We determine, through calculations with OFR2 in VASP, the share of Mg replaced by Zn at which the lattice parameter a of MgTe (NiAs type) equals 4.1596 Å within 0.0030 Å. Because the runs could be performed only at 0, 16.7, 50, 83.3 and 100 %, the search for the wanted value is restricted to these settings.

The search opens with a run at 0 %, which gives 4.1661 Å. With the first run at a limit of the range and its value too high, the search could move in one direction only. It turned next to 16.7 %, and the result was 4.1504 Å. Between 0 % and 16.7 %, two neighbouring settings, the result crosses 4.1596 Å, but neither value is close enough to count. The best available is 0 %, which gives 4.1661 Å. Interpolating linearly between the two suggests that the target would be met at about 7 %.